## Finding a wanted minimum direct gap among crystals that contain silicon

Using PBE+D3(BJ) in CP2K 2026.2, I calculate the minimum direct gap of one candidate at a time until one of 13 crystals that contain silicon reaches 5.04 eV, within 0.20 eV.

The table shows the volume per atom of the candidates, taken from earlier calculations.

```
candidate,structure,volume per atom (Å³)
SiGe3O8,Immm,9.3
Si3N4,I-43d,9.6
MgSiO3,R-3,9.0
SiO2,P6_3/mmc,17.2
MgSiN2,R-3m,8.4
CdSiAs2,I-42d,24.0
SiTeO4,Cmmm,11.3
ZnSiO3,R-3,9.2
SiC,Pnnm,10.7
Si4SnC5,P3m1,11.4
Mg2SiO4,spinel,9.6
SiAsCl,Ima2,26.4
Si3N4,P6_3/m,10.5
```

Among crystals that contain silicon, a larger volume per atom mostly goes with a smaller minimum direct gap, as earlier results show. This tells me which candidate to try.

1. The first candidate is CdSiAs2. Its minimum direct gap comes out as 0.58 eV.
2. The result lies below the target. Next I take SiTeO4, with a smaller volume per atom of 11.3 Å³, and obtain 1.03 eV.
3. That is too low, so I turn to a crystal with a smaller volume per atom: MgSiN2, whose volume per atom is 8.4 Å³. It gives 5.12 eV.

With this crystal I have found the one with 5.04 eV, after three runs in all.